The question here was which of the 13 crystals that contain vanadium reaches a formation energy of −1.04 eV/atom to within 0.08 eV/atom. I used PBEsol in VASP 6.6.1 and calculated the candidates one after the other. For each candidate, the mean nearest-neighbour distance is known from earlier calculations, as shown in the following table.

| candidate | structure | mean nearest-neighbour distance (Å) |
|---|---|---|
| VCr2O6 | P-42_1m | 1.8711 |
| KV2HO6 | R3 | 1.7204 |
| TaV3Si3Ge | Pmm2 | 2.4754 |
| VCoB2 | I-4m2 | 1.9586 |
| Ti4V4CN7 | Amm2 | 2.0469 |
| VPd4Ge | P-6m2 | 2.5415 |
| VTlO3 | Pbcm | 1.9088 |
| V2NiPtSi2 | R3m | 2.3580 |
| HfV3O8 | Cm | 1.8388 |
| V6BiSb3 | R3m | 2.6558 |
| Li2VSe2 | P-4m2 | 2.5248 |
| V2CrAu | P4/mmm | 2.5374 |
| VMo2N3 | P-6m2 | 2.1108 |

For crystals that contain vanadium, earlier results suggest that the formation energy is mostly higher when the mean nearest-neighbour distance is larger. I used this rule to pick candidates. For V2CrAu, the first candidate, I got a formation energy of −0.01 eV/atom. The value was too high. I therefore picked Ti4V4CN7, with a smaller mean nearest-neighbour distance of 2.0469 Å, and got −1.45 eV/atom. A straight line through the last two results puts the target at a mean nearest-neighbour distance of about 2.1866 Å. Of the candidates left, VMo2N3 (2.1108 Å) comes nearest, and it gave −0.84 eV/atom. In the end, the search gave no crystal in the range I needed. My results and the search rule placed the wanted mean nearest-neighbour distance between 2.0469 Å and 2.1108 Å, and none of the candidates still open to me has a value there. The nearest result I obtained belongs to VMo2N3, with −0.84 eV/atom.